Which of 12 crystals that contain silver has a formation energy of 0.2326 eV/atom, within 0.0300 eV/atom? To find out, the formation energy is calculated for one candidate at a time with PBE in VASP. The following table gives the known mean atomic mass of each candidate.

| candidate | mean atomic mass (u) |
|---|---|
| Fe2Ag3Pd3 (P4mm) | 94 |
| In4AgAu3I4N4 (C2) | 108 |
| CuAgIrMo (P3m1) | 115 |
| Ag6TeC (P-6m2) | 98 |
| Ag4Au2BrCl5 (P3m1) | 90 |
| Ag2S (Pn-3m) | 83 |
| AgW4 (I4/mmm) | 169 |
| CoAg2Au (Pmm2) | 118 |
| Ag2AuSb (P3m1) | 134 |
| InAgO (P4_222) | 80 |
| CuAg2Sn (P2_1/m) | 99 |
| Cu3Ag3Sn2 (R-3m) | 94 |

Earlier results for crystals that contain silver show that those with a higher mean atomic mass mostly have a higher formation energy as well. This trend guides the choice of which candidate to try next.

1. We start with CuAg2Sn, for which the calculation gives 0.0252 eV/atom.
2. That result is too low, so a crystal with a higher mean atomic mass comes next: CoAg2Au, whose mean atomic mass is 118 u. It gives 0.2420 eV/atom.

This crystal is therefore the one the search was looking for.